Screening crystals that contain cadmium to match a target minimum direct gap

In this example we had 8 crystals that contain cadmium and wanted to find one with a minimum direct gap of 1.01 eV, within 0.10 eV. We calculated the minimum direct gap with PBEsol in GPAW, one candidate at a time.

The formation energy of each candidate was already known from earlier calculations. We listed these values in the table below.

| candidate | formation energy (eV/atom) |
|---|---|
| CaCdMo2O8 (I-4) | −2.176 |
| ZnCdSe2 (R3m) | −0.594 |
| Cd3HgSe2S2 (P3m1) | −0.492 |
| MgCdAs2O7 (C2) | −1.536 |
| ZnCdSnO4 (Pmma) | −1.474 |
| BeCd4Te3Se2 (Cm) | −0.438 |
| Ta2CdO6 (C2/m) | −2.479 |
| MgCd3O4 (Pm) | −1.405 |

We used a trend seen in earlier results for crystals that contain cadmium: those with a higher formation energy mostly had a smaller minimum direct gap. This guided which candidate we picked.

Our first calculation was for MgCd3O4, which gave 0.25 eV. Since the value was too low, the next candidate needed a lower formation energy. We took CaCdMo2O8 (−2.176 eV/atom), which gave 2.70 eV. The last two results defined a straight line, which met the target at a formation energy of about −1.644 eV/atom. We chose MgCdAs2O7 (−1.536 eV/atom) as the closest match and obtained 2.51 eV. Since the value was too high, the next candidate needed a higher formation energy. We took ZnCdSnO4 (−1.474 eV/atom), which gave 0.60 eV. The results and the rule behind the search told us that the wanted crystal should have a formation energy between −1.536 eV/atom and −1.474 eV/atom. Since no candidate we had not yet tried lay in that range, we stopped there. Of the crystals we computed, ZnCdSnO4 came closest, with a value of 0.60 eV.